Adjusting biaxial strain in the (001) plane to reach a set in-plane stress for SiSn (Pmma)

At which biaxial strain in the (001) plane does the in-plane stress of SiSn (Pmma) reach -1.1 GPa, within 0.1 GPa? This is answered with GFN1-xTB calculations in tblite. The accessible settings are limited to -1.5, -0.75, +0.75 and +1.5 %, and no intermediate values can be run.

A first run at +0.75 % yields 0.6 GPa. At this stage the value is too high. Given that more stretching needs more tensile stress, -1.5 % is the setting to try next, and it gives -1.1 GPa. The search is complete, since this value is within the tolerance.